Question: at which pressure does the effective electron mass of CsInCl4 (P4_2/nmc) reach 0.43 mₑ, within 0.01 mₑ? Calculations with PBEsol in GPAW are used to find out. The available settings are 0, 2, 4 and 8 GPa, and no others can be run.

First run at 4 GPa: 0.47 mₑ. Since the value is too high and the trend is unknown, a test run follows at 0 GPa: 0.59 mₑ. Since the value moved away from the target, 8 GPa on the opposite side is tried: 0.43 mₑ. This meets the target of 0.43 mₑ. Search ends.